**A search among crystals that contain indium for a given band gap**

Among 12 crystals that contain indium, one with a band gap of 0.365 eV, within 0.070 eV, is sought. Calculations with r2SCAN+rVV10 in VASP 6.6.1 are run one candidate at a time. The structures used here were relaxed with PBEsol before these calculations were made. For each candidate, the known mean atomic mass is shown in the table.

```
candidate            mean atomic mass (u)
In2O3 (Ia-3)                        55.53
In4SbAs3 (Cm)                      100.73
GaInB2N4 (Cm)                       32.77
AlGa2InP4 (P-42m)                   50.64
Al3InBi3As (Cm)                    112.20
AlIn3As4 (I-42m)                    83.89
GaIn2SbAs2 (P3m1)                   95.16
Sc4InN5 (I4/m)                      36.47
YSc3InN5 (Cmmm)                     40.86
InBP2 (P3m1)                        46.89
InS (Pnnm)                          73.44
Al2GaIn3Sb3As3 (Cm)                 88.18
```

We choose candidates using a trend in earlier results for crystals that contain indium. In these, the band gap is mostly smaller when the mean atomic mass is higher. InBP2 is the first candidate. It gives 0.000 eV. This is under the target. Next is Sc4InN5, with a lower mean atomic mass of 36.47 u. The result is 1.323 eV. A straight line through the last two points suggests a mean atomic mass of about 44.02 u. The candidate left that comes nearest is YSc3InN5, with 40.86 u. It gives 0.667 eV. The screening stops here with no hit. By the guiding rule and the data so far, the mean atomic mass of the wanted crystal should lie between 40.86 u and 46.89 u. Among the untried candidates, none has a mean atomic mass in this window. The closest value came from YSc3InN5: 0.667 eV.